## The in-plane stress of LaFe2P2 (I4/mmm) as a function of biaxial strain in the (001) plane

Using PBE in VASP, we search for the biaxial strain in the (001) plane that gives LaFe2P2 (I4/mmm) an in-plane stress of 3.586 GPa, within a tolerance of 0.400 GPa. In this set of calculations, runs are possible at -1.6, -0.8, +0.8 and +1.6 % and nowhere in between.

At -1.6 %, the first result is -3.802 GPa. So far the result is too low. We know that more stretching needs more tensile stress. That points us to +0.8 %, and this run gives 1.835 GPa. A straight line through the last two runs reaches the target at about +1.55 %. The nearest available setting is +1.6 %, and it gives 3.617 GPa. That meets the target, so we stop after three runs.